## Finding the strain along [010] under uniaxial stress that gives La2WMoN6 (Pmm2) the wanted density

The density of La2WMoN6 (Pmm2) depends on the strain along [010] under uniaxial stress. Target: 7.73 g/cm³, tolerance 0.01 g/cm³. Each run is a PBE calculation in VASP. Results can be obtained only for -2.4, -1.2, 0, +1.2 and +2.4 %.

Start at 0 %. Result: 7.66 g/cm³.

Below target. We try +1.2 % to learn which way to move. It gives 7.69 g/cm³.

A linear estimate puts the target near +2.8 %. The run at +2.4 %, the nearest available, gives 7.73 g/cm³.

The target was 7.73 g/cm³. This result is within the tolerance, so the search stops.